Aim: the biaxial strain in the (100) plane that brings the strain normal to the plane of NbCoRuMo (Pmmm) to 0.66 %, within 0.10 %. Method: PBEsol in VASP. My calculations are restricted to the settings -1, -0.5, +0.5 and +1 %, so I cannot evaluate any value in between.

My first calculation is at +1 %, with a result of -1.20 %. So far the value is too low. It is known that a crystal that is stretched in a plane usually gets thinner across it. I therefore choose -0.5 % as the next setting and obtain 0.63 %. The target of 0.66 % is reached at -0.5 %, with 0.63 %. This concludes the search after two runs.